Calculations with VASP at the mBJ level are applied to 13 crystals of space group Imm2, one at a time, to find a crystal whose band gap is 0.38 eV within 0.08 eV. The crystal structures used here had previously been relaxed with r2SCAN. The mean atomic mass of every candidate is already known and is listed in the following table.

```json
[
  {"candidate": "GaIn2Sb3", "mean atomic mass (u)": 110.8},
  {"candidate": "ZrFePbBiO6", "mean atomic mass (u)": 65.9},
  {"candidate": "YSc3AlN5", "mean atomic mass (u)": 32.1},
  {"candidate": "MgZnCd2Se4", "mean atomic mass (u)": 78.8},
  {"candidate": "B3PN2", "mean atomic mass (u)": 15.2},
  {"candidate": "Ga2InSb3", "mean atomic mass (u)": 103.3},
  {"candidate": "Sc2GeTe3Se", "mean atomic mass (u)": 89.2},
  {"candidate": "MgZn2O3", "mean atomic mass (u)": 33.8},
  {"candidate": "GeBi2Te2S2", "mean atomic mass (u)": 115.7},
  {"candidate": "Ga2InN3", "mean atomic mass (u)": 49.4},
  {"candidate": "Cd5SeS4", "mean atomic mass (u)": 76.9},
  {"candidate": "Zn2PbTe2Se", "mean atomic mass (u)": 112.0},
  {"candidate": "B3As2P", "mean atomic mass (u)": 35.5}
]
```

For crystals of space group Imm2, earlier results show that the mean atomic mass and the band gap mostly move in opposite directions, with a higher mean atomic mass usually coinciding with a smaller band gap, and the search made use of this. The first candidate is ZrFePbBiO6, whose band gap comes out as 2.10 eV. Too high a result leads next to GeBi2Te2S2, whose mean atomic mass of 115.7 u is higher, and the calculation gives 0.00 eV. The linear estimate points to a mean atomic mass of about 106.7 u, and among the crystals still available Ga2InSb3, at 103.3 u, lies closest. It gives 0.51 eV. A straight line through the last two points indicates a mean atomic mass of about 106.5 u, and GaIn2Sb3, whose mean atomic mass of 110.8 u is the nearest among the rest, returns 0.36 eV. The crystal thus satisfies the requirement, and the search concluded after four runs.